Finding the biaxial strain in the (001) plane at which Mg2SiSnN4 (I-4) reaches a target mean nearest-neighbour distance

For Mg2SiSnN4 (I-4), the aim is to find the biaxial strain in the (001) plane at which the mean nearest-neighbour distance comes to 1.895 Å, within 0.001 Å, using PBEsol calculations in Quantum ESPRESSO. Only the settings 0, +1.5, +3 and +4.5 % were available for the runs.

Starting at 0 %, the calculation gives 1.885 Å. It is known that stretching a crystal usually moves its atoms apart. With the present value too low, the next run therefore uses +3 %, which yields 1.895 Å. Since this result is close enough to the target of 1.895 Å, the search ends.